### Adjusting the strain along [100] under uniaxial stress to set the volume per atom of Ti2CN (P4/mmm)

The question here is at which strain along [100] under uniaxial stress the volume per atom of Ti2CN (P4/mmm) reaches 9.56 Å³, within 0.01 Å³. We answer it with PBEsol calculations in VASP 6.6.1. Only the settings -1, 0, +1 and +2 % can be computed, and the search is restricted to these values.

Our starting point is -1 %, which gives 9.53 Å³. The result so far is too low, and stretching a crystal usually gives it more volume. On that basis the search continues with +1 %, which returns 9.64 Å³. A linear estimate from the last two runs puts the target near -0.5 %. We run at 0 %, the closest setting available, and get 9.58 Å³. Neither -1 % nor 0 % gives a result within the tolerance, although the target of 9.56 Å³ lies between them and they are adjacent among the available settings. The closer of the two is 0 %, with 9.58 Å³. Drawing a straight line between their results gives an estimate of about -0.4 % for the target.